Question: at which biaxial strain in the (0001) plane does the volume per atom of Mg3BiSb (P3m1) reach 26.366 Å³, within 0.060 Å³? We answer it with calculations using PBEsol in the unnamed code. The available settings are -1.6, -0.8, 0, +0.8 and +1.6 %. There are no runs at any other setting.

The first run is at +0.8 % and gives 26.936 Å³. Current value: too high. The physics says that stretching a crystal usually gives it more volume, so the next setting is 0 %, and it yields 26.640 Å³. On a straight line through the last two results, the target sits at about −0.74 %. At −0.8 %, the nearest setting, we get 26.341 Å³. That is close enough to 26.366 Å³, within the tolerance, so the search ends after three runs.